A value of the share of Se replaced by As is sought for which GaSe (sheet) has a maximum gap near the Fermi level of 1.152 eV, within 0.030 eV. The maximum gap near the Fermi level is calculated with PBE using VASP 6.6.1. Runs are limited to the following settings: 0, 5.56, 12.5 and 25 %.

The initial run is carried out at 25 % and gives 1.028 eV. The first run was made at an extreme of the available settings, and the value obtained was too low. Only the settings on one side therefore remain, and 12.5 % is taken next. It gives 1.151 eV. With 1.151 eV at 12.5 %, the result lies within the tolerance, and the search ends after two runs.